**Determination of the pressure at which NbN (WC type) attains a given volume per atom**

The question to be answered is at which pressure the volume per atom of NbN (WC type) reaches 10.29 Å³, within 0.03 Å³. It is answered by calculations with LDA in Quantum ESPRESSO 7.5. The settings at which a calculation may be performed are restricted to 0, 2.5, 5 and 10 GPa.

First, the calculation is carried out at 0 GPa. The result is 10.48 Å³.

It is known that pressure lowers the volume per atom. With the current value too high, the setting is therefore moved to 2.5 GPa, and 10.41 Å³ is obtained.

From a linear estimate based on the last two results, the target should be reached near 6.8 GPa. The run is therefore made at 5 GPa, the closest setting available, and 10.34 Å³ is obtained.

The change was in the right direction but too small. A run at 10 GPa, further along, yields 10.20 Å³.

The target of 10.29 Å³ cannot be met with the available settings. It falls between the results for the adjacent settings 5 GPa and 10 GPa, neither of which is close enough. The setting 5 GPa is the nearest, with 10.34 Å³. By straight-line interpolation, the target would be reached at about 6.8 GPa.